Here we search 11 films with (001) faces that contain nitrogen for one with an ionisation energy of 6.1 eV, accepting a deviation of 0.1 eV. The calculations, made one candidate at a time, use PBE in GPAW. The crystal structures used here had previously been relaxed with PBEsol. The following table gives the band gap for every candidate. These values were obtained in earlier calculations.

```
candidate	crystal structure	film	band gap (eV)
Sc2InN3(001)	–	10 Å, Sc at the surface	0.7
Sc2GaN3(001)	I4/mmm	6.6 Å	1.0
GaN(001)	rock salt	12.7 Å	0.3
Ta2SbN5(001)	–	10 Å, Sb at the surface	0.6
Ta2VN5(001)	–	10 Å, V at the surface	1.0
YScInN3(001)	–	10 Å, Y at the surface	0.5
CsCNO(001)	Pnma	11.2 Å	4.4
Ta2NbN5(001)	–	10 Å, Nb at the surface	1.2
Sc3Al2N5(001)	Immm	22.8 Å	0.5
Li4NF(001)	I4_1/a	7.4 Å	0.9
AlGaInN3(001)	P2_1	9.8 Å	1.7
```

Within films with (001) faces that contain nitrogen, earlier results show that the ionisation energy is mostly higher when the band gap is larger. This observation guides the choice that follows.

We begin with Sc2InN3(001). Its ionisation energy comes out as 3.7 eV. This is too low, so we next choose a crystal with a larger band gap: AlGaInN3(001), whose band gap is 1.7 eV. It gives 6.1 eV. This crystal meets the target within the tolerance, which concludes the search.